The aim is to identify, among 9 crystals of space group Imm2 that contain oxygen, a crystal whose minimum direct gap is 5.593 eV within 0.100 eV. Candidates are calculated sequentially with HSE06, using VASP. Structural relaxation preceded the calculations and was carried out with r2SCAN. The candidates and their known mean atomic mass are listed below.

| candidate | mean atomic mass (u) |
|---|---|
| Zn3Sn2O5 | 51 |
| Ba3SrNi4O8 | 54 |
| ZrHfTiO6 | 46 |
| In4AgAu3O8 | 80 |
| YScAl2O6 | 28 |
| HfTiPb2O6 | 74 |
| AgAu3Bi4O8 | 104 |
| LuYAl2O6 | 41 |
| LaYAl2O6 | 38 |

Among crystals of space group Imm2 that contain oxygen, a higher mean atomic mass has in earlier results mostly gone with a smaller minimum direct gap, and the choice is made accordingly. ZrHfTiO6 is calculated first. Its minimum direct gap is 3.249 eV. The result is too low. The next candidate therefore has a lower mean atomic mass: YScAl2O6, at 28 u, which gives 5.629 eV. The value is within the tolerance of the target, so this is the crystal that was looked for, and two runs were needed.